## Share of Ga replaced by Al and the band gap of GaAs (wurtzite)

The runs below seek the share of Ga replaced by Al at which GaAs (wurtzite) has a band gap of 1.00 eV, within 0.04 eV. All of them were carried out with optB88-vdW in VASP. The geometries come from an earlier relaxation with LDA and were kept as they were for the present calculations. The settings available for runs are 0, 25, 50, 75 and 100 %, and each run uses exactly one of them.

At 100 %, the starting point, the calculation yields 1.76 eV. The search began at one end of the settings, where the result turned out too high. Only one direction was left open after that, and the following run, at 75 %, gave 1.12 eV.

Since the last change helped but did not go far enough, the next calculation is placed at 25 %, beyond the previous setting. It gives 0.69 eV. According to a linear estimate based on the last two runs, the target is reached at about 61 %. The nearest available setting is 50 %, where the result is 1.02 eV. The result falls within the tolerance around the target 1.00 eV, which ended the search after four runs.